This search looks for the biaxial strain in the (0001) plane at which the mean nearest-neighbour distance of GaInTeSe (P-6m2) equals 2.6570 Å within 0.0004 Å. Each run is a PBE+D3(BJ) calculation in CP2K 2026.2. Only the following settings can be used for a run: -0.5, 0, +0.5 and +1 %.

I start at 0 %, which gives 2.6541 Å. The value so far is too low. Since stretching a crystal usually moves its atoms apart, I moved to +0.5 %, which gave 2.6572 Å. With that, the target is met and no further runs are needed. If I interpolate between the runs, exactly 2.6570 Å corresponds to roughly +0.468 %.